The question: at which biaxial strain in the (001) plane does the minimum optical phonon frequency of ScCu2 (I4/mmm) reach 155.94 cm⁻¹, within 1.00 cm⁻¹? We answer it with PBE calculations in VASP. The available settings are -1.6, -0.8, 0, +0.8 and +1.6 %. No other values can be run.

First run: 0 %. Result: 150.04 cm⁻¹. The result lies below the target. To see which way to move, we run at +0.8 %. The value there is 143.63 cm⁻¹. Draw a straight line through the last two points. It hits the target near -0.74 %. The next run is at -0.8 % and gives 156.34 cm⁻¹. The tolerance is met, and no further run is needed.